Matching a target band gap within a set of crystals of space group P3m1 that contain selenium

The question addressed is which of 8 crystals of space group P3m1 that contain selenium reaches a band gap of 0.657 eV, within 0.050 eV. The band gap is obtained candidate by candidate from r2SCAN calculations in GPAW. The calculations were performed on structures that had been relaxed with PBEsol beforehand.

For all candidates, the mean atomic mass is available in advance, as shown below.

```
candidate	mean atomic mass (u)
Zn4SeS3	54.58
ZnCd3SeS3	72.22
TiTeSe	84.81
Hg6SeS5	120.23
NiTeSe	88.42
Cd4SeS3	78.10
Hg4TeSe2S	140.00
Cd5HgTe4Se2	119.25
```

Earlier results for crystals of space group P3m1 that contain selenium show that those with a higher mean atomic mass mostly have a smaller band gap. This guides the choice of candidates. The search begins with Cd4SeS3, which gives 1.245 eV. Since the result is too high, the search moves to a higher mean atomic mass. The candidate NiTeSe, whose mean atomic mass is 88.42 u, gives 0.000 eV. Drawing a straight line through the two most recent results, one expects the target at a mean atomic mass of roughly 82.97 u. Among those left, TiTeSe (84.81 u) is nearest, and its result is 0.000 eV. The screening stops here without a result. Taken together, the computed values and the selection rule indicate a mean atomic mass between 78.10 u and 84.81 u for the wanted crystal, and none of the candidates still untried lies in that range. The value closest to the target of 0.657 eV was 1.245 eV, obtained for Cd4SeS3.